Target: a volume per atom of 23.936 Å³ (tolerance 0.030 Å³) for ReTe2 (Pa-3), adjusted through the biaxial strain in the (110) plane. Method: CHGNet 0.3.0, the chgnet package. Calculations are available only at -1.6, -0.8, 0, +0.8 and +1.6 %.

The first run, at 0 %, gives 23.620 Å³. It is known that stretching a crystal usually gives it more volume. As the value so far is too low, the next run used +0.8 % and yielded 23.771 Å³.

A linear estimate based on the last two runs gives about +1.67 %. Of the available settings, +1.6 % is closest. It yields 23.935 Å³. The deviation from the target of 23.936 Å³ is within the tolerance, and the search ends after three runs.